The aim is to find which of 14 crystals of space group Amm2 has a mean nearest-neighbour distance of 2.151 Å, to within 0.030 Å. The mean nearest-neighbour distance is calculated for one candidate at a time with MACE-MPA-0 in MACE.

Each candidate's mean atomic mass is known beforehand and is given in the table below.

```
candidate    mean atomic mass (u)
Mo2Si3Ge                    58.13
Ca8Bi3AsO2                  75.32
Zr2ZnNi2Ge                  72.97
Ta3W2N5                     98.06
NaLaHf2O6                   61.49
Ni5CuSb2                    75.07
KScZr2O6                    36.25
TaNbW2Mo2                  138.91
NbAlPb2O6                   63.03
FeWSi2                      73.96
Sc2Hf4FeSb2                122.58
Mg2Zn2SeS3                  44.32
Mg2ZnCdO4                   36.30
Sr3ZrHfTiO9                 48.30
```

For crystals of space group Amm2, previous results indicate that the mean nearest-neighbour distance is mostly larger where the mean atomic mass is higher, and the search makes use of this.

First to be calculated is Ni5CuSb2, with a mean nearest-neighbour distance of 2.557 Å.

With the value above the target, a candidate with a lower mean atomic mass is needed, and KScZr2O6 (36.25 u) gives 2.111 Å.

Drawing a straight line through the two latest results gives a mean atomic mass of about 39.73 u. Mg2ZnCdO4, with 36.30 u, is the nearest of those remaining and gives 2.007 Å.

Contrary to expectation, Mg2ZnCdO4 takes the value further from the target, which shows that the mean atomic mass does not determine everything. The search goes on. With the value below the target, a candidate with a higher mean atomic mass is needed, and Sr3ZrHfTiO9 (48.30 u) gives 2.145 Å.

The result is within tolerance of the target, which identifies this as the crystal sought.